The search covers 8 films that contain nitrogen, and ends when a candidate with a band gap of 2.34 eV, within 0.10 eV, is found. Each r2SCAN calculation is done in VASP.

Each candidate's mean nearest-neighbour distance is already known from earlier work and is given in the table below.

```
candidate,crystal structure,film,mean nearest-neighbour distance (Å)
BN(110),zinc blende,6.4 Å,1.51
ZrV2N3(10-10),P-3m1,7.8 Å,1.98
TiNbN2(001),I4_1/amd,4.3 Å,2.13
SiGeN2O(010),Cc,5.6 Å,1.67
Ti3CN2(100),C2/m,4.5 Å,2.07
CuPN2(110),I-42d,4.6 Å,1.67
TaNbN2(010),Pmm2,7.3 Å,2.14
AlBN2(010),Cm,5.3 Å,1.52
```

Candidates are picked using a trend seen in earlier results for films that contain nitrogen, where a larger mean nearest-neighbour distance mostly goes with a smaller band gap. The search starts with ZrV2N3(10-10), which gives 0.00 eV. Since this lies below the target, the next candidate is BN(110), with a smaller mean nearest-neighbour distance of 1.51 Å. It gives 2.83 eV. Drawing a straight line through the two latest results gives a mean nearest-neighbour distance of about 1.59 Å. AlBN2(010), with 1.52 Å, is the nearest of those remaining and gives 2.41 eV. With this result the crystal sought has been found, and the search ends.